A series of PBEsol calculations with VASP was used to identify the strain along [100] under uniaxial stress at which the volume per atom of AlBN2 (Pmc2_1) comes to 8.15 Å³, within 0.01 Å³. Calculations are available only at the following settings: 0, +1, +2 and +3 %.

We began at 0 %, which yields 8.05 Å³. Because stretching a crystal usually gives it more volume, a value that is too low indicates on which side the target lies. The next run was therefore made at +2 % and yielded 8.15 Å³. This lies within the tolerance of the target value, and the search therefore stops here.